Candidates for a given formation energy from crystals that contain copper

We look for a crystal among 11 crystals that contain copper whose formation energy is -0.4268 eV/atom, to within 0.0800 eV/atom. Each candidate is calculated in turn, using PBE in ABINIT 10.8.3.

Below, the candidates are listed with their known mean atomic mass.

\begin{tabular}{lrr}
\hline
candidate & structure & mean atomic mass (u) \\
\hline
NiCu & WC type & 61.1 \\
AlCuSeS & Cc & 50.4 \\
AlCuO2 & P6\_3/mmc & 30.6 \\
GaCuO2 & P3m1 & 41.3 \\
CuAsS2 & P3m1 & 50.6 \\
SrCuF3 & P2/m & 41.6 \\
Cu3I2Br & Cc & 87.4 \\
SrCuOF & P4/nmm & 46.5 \\
Ga2Cu2Pt & R3m & 92.3 \\
Rb3K3Cu2O2 & P-4m2 & 53.3 \\
LiCuCl2 & P4/mmm & 35.3 \\
\hline
\end{tabular}

For crystals that contain copper, earlier results link the mean atomic mass and the formation energy. Where the mean atomic mass is higher, the formation energy is mostly higher. This guides the selection.

The search begins with LiCuCl2, which gives a formation energy of -1.0444 eV/atom. The target is higher than this result. A candidate with a higher mean atomic mass is therefore chosen. AlCuSeS, at 50.4 u, gives -0.7180 eV/atom. The target is estimated at a mean atomic mass of about 63.9 u by a straight line through the last two points, and NiCu, with 61.1 u, is the closest remaining choice. It gives 0.0273 eV/atom. From a linear estimate through the last two points, the target lies at a mean atomic mass of about 54.6 u. Rb3K3Cu2O2, at 53.3 u, comes closest and returns -0.3801 eV/atom. This is the crystal that was looked for. No further candidates need to be checked.